To find the strain along [0001] under uniaxial stress at which the transverse strain of Mn6PdIr (P-6m2) is -0.333 %, within 0.040 %, I ran a series of calculations with PET-OMAD-S in UPET 0.3.1. I should add that I can only run the calculations at -1.6, -0.8, +0.8 and +1.6 % and at nothing in between.

I started at +1.6 % and got -0.450 %.

Since the value was too low and a crystal that is stretched in one direction usually shrinks across it, the sensible next step was +0.8 %. It gave -0.233 %.

No setting reached the target in the end. +0.8 % and +1.6 % are neighbours among the available settings, and -0.333 % lies between their results, yet neither result falls within the tolerance. The closer of the two is +0.8 %, with -0.233 %, and a straight line between them reaches the target at about +1.17 %.